## Finding the thickness of a film with (010) faces that gives FeAsSe (P2_1/c) a chosen electron affinity

We ask at which thickness of a film with (010) faces the electron affinity of FeAsSe (P2_1/c) reaches 4.31 eV, within 0.01 eV, and answer with HSE06 calculations in the unnamed plane-wave code. Before these calculations, we relax the crystal structures with r2SCAN. We treat the settings as a discrete list: 5.8, 8.7, 11.6 and 14.5 Å. A run at any value outside this list is not possible.

We start with 8.7 Å and obtain 4.36 eV. The result is above the target. To find the direction, we run at 11.6 Å as well, and obtain 4.40 eV. The change goes the wrong way. On the other side, at 5.8 Å, we find 4.31 eV. This result meets the target within the tolerance, and the search ends.